The question here is which of 11 point defects in crystals that contain tellurium reaches a defect formation energy of 1.644 eV, give or take 0.100 eV. We calculated the defect formation energy one candidate at a time, using r2SCAN+D3(BJ) in the unnamed code. For each candidate, the maximum shift of a host atom is known from previous calculations:

| candidate | crystal structure | defect | max. shift of a host atom (Å) |
|---|---|---|---|
| Ga3InTe2Se2 | P3m1 | Ga-on-Te antisite (next to 3 Ga), cell of 32 atoms | 0.08 |
| Mo4Te3Se4S | P3m1 | Se-on-S antisite, cell of 48 atoms | 0.04 |
| ThTe2I2 | C2/m | Th vacancy, cell of 29 atoms | 1.72 |
| Hf2TeSeS2 | P3m1 | Te interstitial, cell of 25 atoms | 1.37 |
| BiSb3Te5Se | R3m | Se-on-Te antisite (site 4 of 5), cell of 30 atoms | 0.07 |
| HfPtTe2Se2 | P3m1 | Te interstitial, cell of 25 atoms | 0.34 |
| Hf2TeSe2S | Pm | S-on-Se antisite (site 2 of 2), cell of 24 atoms | 0.02 |
| NbWTe4 | – | Te vacancy (next to 1 Nb and 2 W), sheet, cell of 35 atoms | 0.49 |
| Bi2TeSe2 | R-3m | Bi-on-Se antisite, cell of 35 atoms | 0.11 |
| GaIn3Te2Se2 | P3m1 | Ga interstitial, cell of 33 atoms | 0.18 |
| TeSe | P2 | Cu interstitial, cell of 25 atoms | 0.40 |

Among point defects in crystals that contain tellurium, earlier results show that a higher defect formation energy is mostly found where the maximum shift of a host atom is larger. This guided our choice.

The first candidate is the Se-on-Te antisite in BiSb3Te5Se, and its defect formation energy comes out as -0.121 eV. The value is below the target, so we picked the Te vacancy in NbWTe4, which has a larger maximum shift of a host atom (0.49 Å). Its result is 2.281 eV. A straight line through the last two results puts the target at a maximum shift of a host atom of about 0.38 Å. Of the candidates left, the Cu interstitial in TeSe comes nearest (0.40 Å), and it gives 0.726 eV. In the end the search came up empty. To hit 1.644 eV, we would need a crystal whose maximum shift of a host atom is between 0.40 Å and 0.49 Å, going by the trend in our results and the rule we followed. There is no untried candidate in that range, so we stopped after three runs. The closest value we saw was 2.281 eV, for the Te vacancy in NbWTe4.